Minimum direct gap across crystals of space group I4_1/amd: locating a target value

To find a crystal with a minimum direct gap of 2.560 eV within 0.100 eV among 10 crystals of space group I4_1/amd, candidates are calculated one after another with PBEsol in VASP 6.6.1.

Earlier calculations provide the mean nearest-neighbour distance of all candidates, as summarized below.

| candidate | mean nearest-neighbour distance (Å) |
|---|---|
| ZrS2 | 2.53 |
| HfSiS4 | 2.20 |
| NaLaO2 | 2.42 |
| BaWO4 | 1.94 |
| ScAlN2 | 2.04 |
| ScSbO4 | 1.93 |
| TaAlO4 | 1.78 |
| BiVO4 | 1.83 |
| AuCl | 2.29 |
| BiPO4 | 1.70 |

Among crystals of space group I4_1/amd, a larger mean nearest-neighbour distance mostly goes with a smaller minimum direct gap, according to earlier results. The search uses this trend to pick the next candidate. For ScAlN2, the first candidate, the result is 0.934 eV. Since the result falls short of the target, the next choice is TaAlO4, whose mean nearest-neighbour distance of 1.78 Å is smaller. It yields 3.905 eV. Following a straight line through the two latest results, the target lies at a mean nearest-neighbour distance near 1.90 Å, so ScSbO4 (1.93 Å), the nearest remaining candidate, is tried and gives 2.133 eV. The next candidate, BiVO4, has a smaller mean nearest-neighbour distance of 1.83 Å, chosen because the last result was too low. Its result is 2.503 eV. With this result the crystal sought is found, and no further candidates are examined.